The question here is at which strain along [0001] under uniaxial stress the volume per atom of MgB2 (P6/mmm) reaches 9.563 Å³, within 0.009 Å³. We answer it with CHGNet 0.3.0 calculations in the chgnet package. Runs can be done at -1.6, -0.8, 0, +0.8 and +1.6 %, but not at any setting in between or beyond.

The first run, at 0 %, gives 9.610 Å³. The current result is too high. Given that stretching a crystal usually gives it more volume, the setting -1.6 % is the sensible next step, and it yields 9.513 Å³. A linear estimate from the last two runs points to about -0.78 %. We use -0.8 %, the nearest setting we can run, and obtain 9.557 Å³. That meets the target: at -0.8 % the result is 9.557 Å³, after three runs in total.